**Searching crystals of two elements for a target maximum lasting d-shell moment**

The question here is which of 10 crystals of two elements has a maximum lasting d-shell moment of 2.34 μB, to within 0.08 μB. We calculate the maximum lasting d-shell moment for one candidate at a time with PBEsol+DMFT in w2dynamics. Before these calculations, all structures had been relaxed using PBEsol. The calculations assume a paramagnet at 600 K. The table below lists the maximum instantaneous d-shell moment for each candidate, taken from earlier calculations.

<table>
<tr><th>candidate</th><th>max. instantaneous moment of a d shell (μB)</th></tr>
<tr><td>MoN (P6_3mc)</td><td>1.65</td></tr>
<tr><td>CoPd5 (C2/m)</td><td>2.02</td></tr>
<tr><td>NiS (NiAs type)</td><td>1.09</td></tr>
<tr><td>Al3Co4 (I4/mmm)</td><td>1.50</td></tr>
<tr><td>NiSe (NiAs type)</td><td>1.05</td></tr>
<tr><td>Cr3P4 (Immm)</td><td>1.96</td></tr>
<tr><td>MoO2 (P4_2/mnm)</td><td>2.10</td></tr>
<tr><td>MnGe (P2_13)</td><td>2.29</td></tr>
<tr><td>Mn3Al4 (Immm)</td><td>2.86</td></tr>
<tr><td>FeCu (P4/mmm)</td><td>2.47</td></tr>
</table>

Among crystals of two elements, a larger maximum instantaneous d-shell moment has mostly gone with a larger maximum lasting d-shell moment in earlier results. We use this to choose the next candidate. Starting with MoO2, the result is 1.59 μB. Too low, then, so we look for a larger maximum instantaneous d-shell moment and pick FeCu (2.47 μB). The result is 2.08 μB. The last two results, taken on a straight line, reach the target at a maximum instantaneous d-shell moment of approximately 2.67 μB. The candidate closest to this value is Mn3Al4 (2.86 μB), for which the result is 2.34 μB. That makes this the crystal we were after, and the search is complete.